Selecting a crystal with a prescribed minimum direct gap from crystals that contain indium

Which of 10 crystals that contain indium has a minimum direct gap of 0.62 eV, within 0.06 eV? The minimum direct gap is calculated with revTPSS in VASP for one candidate at a time. All calculations start from structures relaxed beforehand with r2SCAN. The mean atomic mass of each candidate is already known and is listed below.

| candidate | structure | mean atomic mass (u) |
|---|---|---|
| AlGaInAs3 | Cm | 72.72 |
| ScIn3N4 | Pm | 55.68 |
| Al3Ga2InAs6 | Pm | 65.40 |
| Al3Ga2InN6 | Pm | 34.94 |
| InF3 | R-3c | 42.95 |
| Al3Ga2InSb6 | Pm | 88.81 |
| Al3Ga2InP6 | Pm | 43.42 |
| AlIn2SbAs2 | I-4m2 | 88.04 |
| InTlS2 | I4/mcm | 95.83 |
| Al2Ga3InSb6 | Cm | 92.38 |

Within crystals that contain indium, earlier results link a higher mean atomic mass to a smaller value of minimum direct gap in most cases. The candidates are chosen accordingly.

The search starts with Al3Ga2InP6, whose minimum direct gap comes out as 1.53 eV. To bring the value down, the next candidate is ScIn3N4, with a higher mean atomic mass of 55.68 u. Its result is 0.58 eV. This crystal fulfils the condition, which concludes the search.